The question for ZnCdSe2 (R3m) is at which thickness of a film with (11-20) faces its electron affinity reaches 3.9 eV, within 0.1 eV. We answer it with LDA calculations in CP2K 2026.2. All structures used here come from an earlier relaxation with PBE. The choice is restricted to the settings we can actually run, which are 4.2, 8.4, 12.6 and 16.8 Å.

Our first run is at 12.6 Å. It comes out at 4.6 eV. Too high so far. One run is not enough to know which way to go, so a second one at 4.2 Å follows, giving 3.9 eV. Good enough: it is inside the tolerance band around 3.9 eV, so no further runs are needed.